Minimum direct gap of YAl5N6 (P3m1) as a function of biaxial strain in the (11-20) plane

At what biaxial strain in the (11-20) plane does the minimum direct gap of YAl5N6 (P3m1) reach 2.523 eV, within 0.002 eV? Calculations with LDA in SIESTA answer this. Each crystal structure was first relaxed with PBE, then used in these calculations. Only a limited set of settings is available. It consists of 0, +1.5, +3 and +4.5 %.

Run one is at +4.5 %. It yields 2.428 eV.

At the end of the range, the first run gave a value that is too low. That leaves settings on one side only. Next is +1.5 %, which gives 2.522 eV. The result matches 2.523 eV within the tolerance. We stop here.